I need the share of S replaced by Se at which PtSnS4 (single layer) has a lattice parameter a of 3.78 Å, with a tolerance of 0.01 Å. To find it I ran rev-vdW-DF2 calculations in CP2K at several settings. The settings open to me are 0, 37.5, 50, 87.5 and 100 %. Nothing in between can be run.

My first setting was 0 %, which gives 3.64 Å.

I began at one end of the available settings. The value was too low, so the only settings left to try were on one side, and I continued with 50 %. It gave 3.71 Å.

From the last two runs, a linear estimate points to about 100 %, so I chose 100 % as the nearest available setting. It gives 3.81 Å.

A straight line through the last two runs reaches the target at about 85 %. The nearest available setting is 87.5 %, which gives 3.79 Å.

That is within tolerance, so I stopped there.